Target: a volume per atom of 32.10 Å³ ± 0.05 Å³ for MnCdTe2 (Cm). Setting varied: biaxial strain in the (001) plane. Method: PBEsol, run in VASP. Runs are possible only at the following settings: -1.5, -0.75, 0, +0.75 and +1.5 %.

First run: 0 %, giving 31.71 Å³. +0.75 % is chosen next, because the value is too low and stretching a crystal usually gives it more volume. It gives 31.96 Å³.

The last two runs give a linear estimate of about +1.17 %. At +1.5 %, the nearest available setting, the result is 32.21 Å³. The search ends without a match. Between +0.75 % and +1.5 % the result passes through 32.10 Å³, but neither run falls within the tolerance. +1.5 % comes closest with 32.21 Å³, and a straight line between the two results suggests about +1.17 %.

The table lists every run, in order of execution.

| strain (%) | volume per atom (Å³) |
|---|---|
| 0 | 31.71 |
| 0.75 | 31.96 |
| 1.5 | 32.21 |